**Search for a defect formation energy target among hafnium vacancies**

Among 12 hafnium vacancies, a crystal is sought whose defect formation energy is 8.44 eV ± 0.60 eV. Candidates are calculated one by one with PBE in GPAW.

Values of outward shift of the neighbours for the candidates, from earlier calculations:

```
candidate  crystal structure                                             defect  mean outward shift of neighbours (Å)
Hf2S                P6_3/mmc                       Hf vacancy, cell of 23 atoms                                  0.00
HfMoC                   Pnma                       Hf vacancy, cell of 23 atoms                                 −0.02
Hf3GeO8                P-43m                       Hf vacancy, cell of 23 atoms                                  0.14
HfC                   P6_3mc         Hf vacancy (site 1 of 2), cell of 31 atoms                                  0.15
HfTiC2                  R-3m                       Hf vacancy, cell of 27 atoms                                  0.07
Hf5Ga3              P6_3/mcm        Hf vacancy (15-fold site), cell of 31 atoms                                 −0.01
HfO2                       –                Hf vacancy, sheet, cell of 35 atoms                                  0.21
Cs2HfI6                Fm-3m                       Hf vacancy, cell of 35 atoms                                 −0.03
Hf2SiSnO8              I-4m2         Hf vacancy (8-fold site), cell of 23 atoms                                  0.28
Hf3TeS5                    –  Hf vacancy (6-fold site), sheet, cell of 26 atoms                                  0.32
HfFe2            cubic Laves                       Hf vacancy, cell of 23 atoms                                 −0.04
Hf2Ge                 I4/mcm                       Hf vacancy, cell of 23 atoms                                 −0.01
```

The choice is guided by earlier results for hafnium vacancies, in which a larger outward shift of the neighbours was mostly accompanied by a higher defect formation energy.

Calculation begins with the Hf vacancy in HfFe2, which gives 2.37 eV. The value is below the target, which calls for a larger outward shift of the neighbours. The Hf vacancy in Hf3GeO8, at 0.14 Å, gives 16.39 eV. A linear estimate gives about 0.04 Å for the outward shift of the neighbours required. Among the candidates not yet calculated, the Hf vacancy in HfTiC2 is closest at 0.07 Å. Its result is 8.68 eV. With this result the crystal matches the target of 8.44 eV within the tolerance, and the search stops.